The share of In replaced by Si at which the lattice parameter a of InAs (zinc blende) reaches 6.087 Å, within 0.003 Å, was sought by calculations at the GFN1-xTB level with tblite. Runs are available at 0, 3.7, 6.25 and 12.5 % only.

The first run, at 12.5 %, gave 6.022 Å.

A value below the target was obtained in the first run, which used a setting at one end of the range. The search is therefore continued on the one remaining side, with 6.25 %. The result is 6.059 Å.

A straight line through the last two runs reaches the target at about 1.5 %. The nearest available setting, 0 %, was used next and gave 6.085 Å.

This lies within the tolerance, and the search is ended.

The runs are summarized below in chronological order.

| share replaced (%) | a (Å) |
|---|---|
| 12.5 | 6.022 |
| 6.25 | 6.059 |
| 0 | 6.085 |